The task was to find, by calculation with r2SCAN in the unnamed plane-wave code, the pressure at which TiRu (CsCl type) has a product of resistivity and mean free path of 15.9 ×10⁻¹⁶ Ω m² within 0.1 ×10⁻¹⁶ Ω m². Keep in mind that we can run it at 0, 1.5, 3 and 4.5 GPa, and at no other setting.

Starting at 0 GPa, the result was 16.7 ×10⁻¹⁶ Ω m². The first run was at one end of the available settings, and its result came out too high. That leaves only the settings on one side, so the next run used 1.5 GPa, which gives 16.4 ×10⁻¹⁶ Ω m².

The linear estimate from the two latest runs is about 4.0 GPa. At 4.5 GPa, the nearest setting available, the result was 15.8 ×10⁻¹⁶ Ω m². That meets the target within the tolerance, so there was no need to go further. In all, the search used three runs.